## Screening of crystals of space group P2_1/c for a wanted formation energy

Calculations with PBE+U in VASP 6.6.1 are made for one candidate at a time, to find which of 10 crystals of space group P2_1/c has a formation energy of −2.003 eV/atom within 0.040 eV/atom. The table below lists the volume per atom of the candidates as known from earlier calculations.

```
candidate,volume per atom (Å³)
K2Na2V2O5,16.65
Rb3MnO3,21.48
Na2MnC2O6,13.04
Gd2NiRuO6,11.88
Co3Sn2O8,12.51
Ni2CuP2O8,11.31
Pr2MnRhO6,12.55
LiCoF4,11.12
Fe4As2O9,13.40
Rb6Cr2O7,21.51
```

It is known from earlier results for crystals of space group P2_1/c that the formation energy is mostly higher when the volume per atom is larger. The search is directed accordingly. For Pr2MnRhO6, taken first, the formation energy is found to be −2.713 eV/atom. Too low a value is obtained, so the search moves to a larger volume per atom. For Rb3MnO3, with 21.48 Å³, the result is −1.664 eV/atom. As the value is too high, K2Na2V2O5 is calculated next, its volume per atom being smaller at 16.65 Å³. The result is −1.996 eV/atom. The crystal sought is thus found after three runs.